# A chosen mean nearest-neighbour distance sought among crystals that contain iron

Among 11 crystals that contain iron, one with a mean nearest-neighbour distance of 2.407 Å within 0.050 Å is sought. PBEsol calculations in VASP, one candidate at a time.

Each candidate with its mean atomic mass, known beforehand:

```json
[
  {"candidate": "Fe2Ni (P-3m1)", "mean atomic mass (u)": 56.79},
  {"candidate": "LaFe3B4O12 (R32)", "mean atomic mass (u)": 27.08},
  {"candidate": "FeCN2 (P-6m2)", "mean atomic mass (u)": 23.97},
  {"candidate": "DyFePd4 (P-6m2)", "mean atomic mass (u)": 107.34},
  {"candidate": "Fe3Ni (I4/mmm)", "mean atomic mass (u)": 56.56},
  {"candidate": "FeCoPt (P3m1)", "mean atomic mass (u)": 103.29},
  {"candidate": "MnFe2Ni5 (C222)", "mean atomic mass (u)": 57.51},
  {"candidate": "LaFeGe (P-62m)", "mean atomic mass (u)": 89.13},
  {"candidate": "Ga2FeO4 (spinel)", "mean atomic mass (u)": 37.04},
  {"candidate": "Fe3PtB4 (Imm2)", "mean atomic mass (u)": 50.73},
  {"candidate": "LuYFe4 (F-43m)", "mean atomic mass (u)": 81.21}
]
```

For crystals that contain iron, earlier results link a higher mean atomic mass mostly to a larger mean nearest-neighbour distance. The choice of candidates follows this.

The first candidate, FeCoPt, gives 2.491 Å. Above the target, so a lower mean atomic mass is tried next. LaFeGe, at 89.13 u, gives 2.719 Å. Against the rule of thumb, the result for LaFeGe moved away from the target. Mean atomic mass alone does not decide it. Search continues. We need a lower value, so we choose MnFe2Ni5 with its lower mean atomic mass of 57.51 u. It gives 2.446 Å. Close enough to 2.407 Å, so this is the crystal sought.